We want to find the biaxial strain in the (010) plane at which Si4Ge7Sn (Cm) has a density of 4.455 g/cm³, give or take 0.007 g/cm³. To find it, we run PET-OMat-S in UPET. Runs exist for -2.25, -1.5, -0.75 and 0 %. Those are the only settings we can pick from.

We start at 0 % and get 4.353 g/cm³. The value so far is too low. We know that stretching a crystal usually lowers its density, so the next setting should lie on the side that corrects this. That points to −1.5 %, which gives 4.453 g/cm³. Since this is within the tolerance of the target value, there is no need for another run.